**Setting the share of Cu replaced by Ni to reach a wanted density for Cu3Sn (Pmmn)**

We want the share of Cu replaced by Ni that brings the density of Cu3Sn (Pmmn) to 9.265 g/cm³, with a tolerance of 0.030 g/cm³. To find it, we run calculations with PBEsol in VASP 6.6.1 at several settings. Keep in mind that results can be obtained for 0, 16.7, 50 and 100 % only, so those are the settings we can check.

As a starting point we take 50 %, which gives 9.627 g/cm³. We are above the target and need a second point to find the direction. At 16.7 %, the result is 9.407 g/cm³. That step helped but fell short. Going on to 0 % gives 9.269 g/cm³. That is within the tolerance of the target, so no further runs are needed.